Calculations with CHGNet 0.3.0, run in the chgnet package, can tell us at which strain along [11-20] under uniaxial stress the volume per atom of CsLaNF (R3m) comes to 22.944 Å³, within a tolerance of 0.010 Å³. Only the following settings can be computed: -3, -1.5, 0, +1.5 and +3 %.

Starting at 0 %, the calculation returns 22.981 Å³. With the current result too high, physics offers a clear hint: stretching a crystal usually gives it more volume. Following that hint, the search moves to -3 %, which gives 22.807 Å³.

Since the runs at -3 % and 0 % bracket the target, we try -1.5 %, which lies between them, and get 22.946 Å³. This result is within the tolerance, which brings the search to an end.